## Which biaxial strain in the (001) plane gives Ti2NbWO8 (Pm) the wanted density

For Ti2NbWO8 (Pm), we vary the biaxial strain in the (001) plane and calculate the density with r2SCAN in the unnamed code until it meets 6.334 g/cm³, within 0.005 g/cm³. For this question, the workflow performs runs at -1.5, -1, -0.5 and 0 % and at no intermediate setting.

We start at 0 % and obtain 6.319 g/cm³.

The current result is too low, and stretching a crystal usually lowers its density. The next run therefore uses −0.5 % and yields 6.344 g/cm³.

The target of 6.334 g/cm³ lies between the results for −0.5 % and 0 %, which are neighbouring settings, but neither result falls within the tolerance. The closest is −0.5 %, with 6.344 g/cm³. A straight line between the two results reaches the target at about −0.30 %.